Which of 9 lanthanum-doped crystals has a substitution energy of 0.4 eV, within 0.1 eV? To answer this, the candidates are calculated one at a time with SevenNet-l3i5 in SevenNet 0.13.0. The following table collects known values. It lists the change in volume per atom of each candidate, as found in earlier calculations.

```
candidate  crystal structure                                                               defect  change in volume (%)
HfNb3O6                  R-3                                           La-doped, cell of 40 atoms                   2.8
Lu2Al8Co              P4/mmm                                           La-doped, cell of 33 atoms                   2.3
Ba4Ta2O9              P6_3/m                                           La-doped, cell of 30 atoms                  -2.9
YSb              zinc blende                                           La-doped, cell of 32 atoms                   0.6
YMg                CsCl type                                           La-doped, cell of 32 atoms                   0.8
Y2O3                    Ia-3                                           La-doped, cell of 40 atoms                   1.2
MgZn2O3               Cmc2_1                                           La-doped, cell of 24 atoms                   6.2
Ca2Ge                 I4/mmm  La-doped, +1.5% biaxial strain in the (001) plane, cell of 24 atoms                   0.4
GdO              zinc blende                                           La-doped, cell of 32 atoms                  -1.4
```

The choice is guided by earlier results. For lanthanum-doped crystals, those with a larger change in volume per atom mostly show a higher substitution energy.

The search starts with La-doped Ba4Ta2O9. It gives -1.1 eV. This is too low. So the next candidate should have a larger change in volume per atom. It is La-doped HfNb3O6, with a change in volume per atom of 2.8 %. It gives 0.8 eV. A straight line through the last two results puts the target at a change in volume per atom of about 1.6 %. Of the candidates left, La-doped Y2O3 comes nearest, at 1.2 %. It gives 0.4 eV. This crystal is the one sought. The search took three runs.